Target: a bulk modulus of 69 GPa within 1 GPa, among 13 crystals that contain zinc. Each candidate is calculated in turn with PET-OMat-S+D3(BJ) in UPET. The table lists the volume per atom of each candidate, as obtained in earlier calculations.

```
candidate    structure  volume per atom (Å³)
Zn3CdTe2Se2       P3m1                 26.91
Zn3CdSe2S2        P3m1                 22.40
ZnHgS2            P3m1                 22.50
Zn4Te2SeS           Pm                 24.58
Zn2HgTe3          P3m1                 30.41
Zn2CdTe2Se       I-4m2                 28.25
Zn2HgTe2Se       I-4m2                 28.39
Zn6TeS5             C2                 20.75
ZnCd3Se4          Pmm2                 27.06
ZnHg4Te5          Imm2                 33.66
ZnSnSe2            R3m                 26.86
ZnCd2Te2Se        P3m1                 30.42
ZnCdHgSe3         P3m1                 26.89
```

The choice is guided by earlier results for crystals that contain zinc: where the volume per atom is larger, the bulk modulus is mostly lower.

Starting with ZnSnSe2 gives 28 GPa. Too low, hence a smaller volume per atom. Zn6TeS5, at 20.75 Å³, gives 70 GPa. This crystal meets the target 69 GPa within the tolerance and ends the search after two runs.